## Finding the strain along [001] under uniaxial stress that gives CoSi (P2_13) a prescribed volume per atom

For CoSi (P2_13), the volume per atom depends on the strain along [001] under uniaxial stress. The aim is to find the setting that gives 10.912 Å³ within a tolerance of 0.007 Å³, and PBE calculations in VASP are used for this. The settings at which a calculation may be performed are restricted to -1, 0, +1 and +2 %.

The search is begun at 0 %, where 10.861 Å³ is found.

The next setting is fixed by the observation that stretching a crystal usually gives it more volume. As the present value is too low, the run is made at +1 %. It gives 10.909 Å³.

The target of 10.912 Å³ is thus met within the tolerance, and the search is complete after two runs.